At which share of Se replaced by S does the refractive index of Zn2AlAgSe4 (I-42m) reach 2.37? We allow a tolerance of 0.01 and find the answer with r2SCAN calculations in the unnamed plane-wave code. The settings available to us are limited to 0, 25, 50, 75 and 100 %, so the search has to stay within these values.

The first run, at 25 %, gives 2.47. The value is above the target. With only one result, we do not yet know which direction lowers it, so we try 50 % next and get 2.42. The last two runs define a straight line, and that line reaches the target near 75 %. The closest setting on offer is 75 %. It gives 2.37. That result lies within the tolerance, and we can stop here. The search took three runs.

For reference, here are all the runs from this example, listed in the order they were made.

```
share replaced (%),long-wavelength refractive index
25,2.47
50,2.42
75,2.37
```